Picking a crystal by ionisation energy among films that contain zinc

The goal is an ionisation energy of 6.9 eV, within 0.1 eV. There are 11 films that contain zinc to choose from, and each is calculated with r2SCAN in the unnamed code only when needed. For each candidate, the band gap was obtained in earlier calculations. The values are collected here.

```json
[
  {"candidate": "ZnSe(11-20)", "crystal structure": "wurtzite", "film": "6.1 Å", "band gap (eV)": 2.81},
  {"candidate": "MgZn3Cd2O6(10-10)", "crystal structure": "P31m", "film": "15.3 Å", "band gap (eV)": 1.37},
  {"candidate": "BaSrZn2S2O2(010)", "crystal structure": "Amm2", "film": "9.6 Å", "band gap (eV)": 2.44},
  {"candidate": "Mg2ZnO3(11-20)", "crystal structure": "P-3m1", "film": "9.0 Å", "band gap (eV)": 1.99},
  {"candidate": "ZnCd4Te4Se(100)", "crystal structure": "I-4m2", "film": "4.5 Å", "band gap (eV)": 2.16},
  {"candidate": "MnZn4Se5(11-20)", "crystal structure": "R3m", "film": "8.2 Å", "band gap (eV)": 1.65},
  {"candidate": "ZnMoN2(11-20)", "crystal structure": "P6_3/mmc", "film": "4.3 Å", "band gap (eV)": 0.27},
  {"candidate": "ZnCd2Se2S(100)", "crystal structure": "I-4m2", "film": "4.2 Å", "band gap (eV)": 2.37},
  {"candidate": "Mg2Zn2CdTe5(010)", "crystal structure": "Imm2", "film": "8.9 Å", "band gap (eV)": 2.39},
  {"candidate": "Zn2Cd3Te3S2(11-20)", "crystal structure": "R3m", "film": "8.5 Å", "band gap (eV)": 1.96},
  {"candidate": "TiZnO3(10-11)", "crystal structure": "R-3", "film": "16.7 Å", "band gap (eV)": 3.23}
]
```

Among films that contain zinc, earlier results show that a larger band gap mostly goes with a higher ionisation energy. We use this to choose the next candidate.

The first candidate is ZnMoN2(11-20), with an ionisation energy of 4.4 eV.

With the value below the target, TiZnO3(10-11) is chosen for its larger band gap of 3.23 eV. It yields 6.9 eV.

Since the result lies within the tolerance, the search is over and this crystal is the one sought.